We are looking for a crystal with a band gap of 1.50 eV, within 0.06 eV, among 10 films that contain gallium. The band gap of each candidate is calculated with PBEsol in the unnamed code, one by one.

From previous calculations, the candidates have these values of mean nearest-neighbour distance:

| candidate | crystal structure | film | mean nearest-neighbour distance (Å) |
|---|---|---|---|
| AlGa4InAs2P4(010) | Cm | 11.9 Å | 2.3763 |
| MnGaFeAs(001) | P2_1 | 4.7 Å | 2.4383 |
| Ga2In3As5(100) | Imm2 | 4.2 Å | 2.4800 |
| GaAlN2(100) | P-4m2 | 4.7 Å | 1.8478 |
| Zr2Ga(100) | I4/mcm | 6.6 Å | 2.7250 |
| ZnGaAgSe3(010) | Cm | 6.0 Å | 2.4039 |
| AlGaAsP(010) | Cm | 11.8 Å | 2.3680 |
| Al2Ga2GeO8(001) | C2/m | 22.9 Å | 1.8314 |
| Ga4CdBi4S(010) | R3m | 8.9 Å | 2.6188 |
| CaGa2(10-10) | P6_3/mmc | 7.7 Å | 2.8122 |

Past results for films that contain gallium point the way, since a larger mean nearest-neighbour distance in these crystals has mostly come with a smaller band gap.

Ga4CdBi4S(010) goes first, and its band gap comes out at 0.49 eV. That falls short of the target, which points to a smaller mean nearest-neighbour distance. The choice is AlGaAsP(010), with a mean nearest-neighbour distance of 2.3680 Å, and it comes out at 0.96 eV. Since the value falls short, we look for a smaller mean nearest-neighbour distance and choose GaAlN2(100), with 1.8478 Å. Its result is 1.37 eV. The value lies below the target. A crystal with a smaller mean nearest-neighbour distance should help, so Al2Ga2GeO8(001) (1.8314 Å) is next, giving 1.50 eV. So this is the crystal we set out to find, and it took four runs to get there.